This section searches 11 crystals that contain lanthanum for a band gap of 3.384 eV, with a tolerance of 0.100 eV. The band gap of each candidate is computed in turn with Quantum ESPRESSO at the PBEsol level.

Values of the mean nearest-neighbour distance from earlier calculations are available for the candidates and are summarised below.

| candidate | structure | mean nearest-neighbour distance (Å) |
|---|---|---|
| La2MgGeO6 | P4/mmm | 2.0332 |
| BaLi4La | F-43m | 3.2784 |
| LiLaSn2O6 | I-42m | 2.1277 |
| LaSF | P4/nmm | 2.6705 |
| LiLaTa2O7 | I-4m2 | 2.0125 |
| LaScInN3 | Imm2 | 2.2243 |
| La2MgSiO6 | R-3 | 1.9511 |
| LaSi2 | I4_1/amd | 2.6039 |
| La3Mn3Al2C2 | P-4m2 | 2.3375 |
| BaLaAlO4 | I4mm | 2.1278 |
| NaLaZr2O6 | Cm | 2.1214 |

For crystals that contain lanthanum, earlier results indicate that the band gap is mostly smaller when the mean nearest-neighbour distance is larger. This rule guided the next choice.

The search begins with LaSF, which gives 1.289 eV.

Because the result is too low, NaLaZr2O6 is calculated next, as its mean nearest-neighbour distance of 2.1214 Å is smaller. It gives 3.412 eV.

The result matches the target of 3.384 eV, so this is the crystal sought. The search took two runs.